The goal is a maximum zone-centre phonon frequency without LO shift of 250.77 cm⁻¹, within 20.00 cm⁻¹. There are 13 crystals of space group Immm to choose from, and each is calculated with MACE-MPA-0 in MACE only when needed. Before starting, look at the mean nearest-neighbour distance of the candidates, which earlier calculations provide:

```
candidate  mean nearest-neighbour distance (Å)
Au2Pt                                     2.87
Y2TaNbO8                                  2.04
Pb3SeS2                                   3.02
Ti4VCN4                                   2.09
Mg3Zn2Se5                                 2.70
Nb2NiSi2                                  2.42
Ta2CrC3                                   2.15
La2TaN3O                                  2.15
Sc2TaNbO8                                 2.02
NbPt2                                     2.81
ZrHf3Se8                                  2.63
Ca3Zn4As4                                 2.71
NbCr2N3                                   2.05
```

In earlier results for crystals of space group Immm, crystals with a larger mean nearest-neighbour distance mostly show a lower maximum zone-centre phonon frequency without LO shift. That is the rule used here to select candidates.

First, Pb3SeS2 is calculated, giving 193.66 cm⁻¹. Since the result is too low, we pick a crystal with a smaller mean nearest-neighbour distance, namely Au2Pt (2.87 Å), and get 125.63 cm⁻¹. For Au2Pt, the value moved the wrong way. The mean nearest-neighbour distance alone does not decide the outcome, so we keep going. Since the result is too low, we pick a crystal with a smaller mean nearest-neighbour distance, namely Mg3Zn2Se5 (2.70 Å), and get 261.90 cm⁻¹. The search among the candidates therefore ends with this crystal, whose result lies within the tolerance.